Dependence of the volume per atom of TiO2 (P4_2/mnm) on strain along [001] under uniaxial stress

The target is a volume per atom of 10.269 Å³ for TiO2 (P4_2/mnm), to within 0.007 Å³. The setting varied is strain along [001] under uniaxial stress, and each run uses Buckingham in LAMMPS 22 Jul 2025. Calculations are available only at the following settings: 0, +1, +2 and +3 %.

The first run, at 0 %, gives 10.122 Å³. Given that stretching a crystal usually gives it more volume, and that the present result is too low, the search continues with +1 %. The value there is 10.169 Å³.

The last two runs, joined by a straight line, point to roughly +3.1 %. +3 % is the closest setting available and yields 10.266 Å³. That result meets the target of 10.269 Å³ within the tolerance, so no further runs are needed.